This section looks for a crystal among 12 films that contain silicon whose work function is 3.133 eV, within 0.060 eV. Candidates are calculated one after another with r2SCAN in the unnamed plane-wave code. For each candidate, the mean nearest-neighbour distance is already known from earlier calculations:

| candidate | crystal structure | film | mean nearest-neighbour distance (Å) |
|---|---|---|---|
| PtSi(001) | Pnma | 12.0 Å | 2.400 |
| Y2AlSi2(100) | Immm | 12.2 Å | 2.667 |
| BaPt4Si4(001) | I4/m | 4.6 Å | 2.495 |
| ZrTi2Si3(100) | – | 11 Å, Zr at the surface | 2.671 |
| NiPdSiGe(010) | Pmn2_1 | 11.5 Å | 2.358 |
| Hf3PdSi4(100) | – | 14 Å, Pd at the surface | 2.533 |
| MoSiC2(11-20) | P6_3mc | 4.6 Å | 1.861 |
| BaSi(100) | Cmcm | 7.4 Å | 2.919 |
| MoSiSn(0001) | P3_212 | 9.3 Å | 2.557 |
| Ti5Al2Si3(010) | – | 9 Å, Al at the surface | 2.495 |
| ZrTiSi4(010) | Amm2 | 9.0 Å | 2.498 |
| LaAlSi2(11-20) | P-3m1 | 4.2 Å | 2.588 |

Guided by earlier results for films that contain silicon, the search assumes that a larger mean nearest-neighbour distance mostly means a smaller work function. Starting with Y2AlSi2(100), the calculation gives 3.572 eV. The result exceeds the target. Moving to a larger mean nearest-neighbour distance, the next candidate is BaSi(100) (2.919 Å), which gives 3.142 eV. That makes it the crystal sought, and the search stops after two runs.